For SnO (Pmn2_1), the number of layers that gives a band gap of 1.52 eV, within 0.05 eV, is sought with PBE+D3(BJ) calculations in Quantum ESPRESSO. Available settings for runs: 1, 2, 3 and 4 layers, and none in between.

At 2 layers, the result is 2.00 eV.

The value exceeds the target, and the right direction is not yet clear. At 4 layers, the result is 1.50 eV.

That is close enough to 1.52 eV, within tolerance, so no further run is made.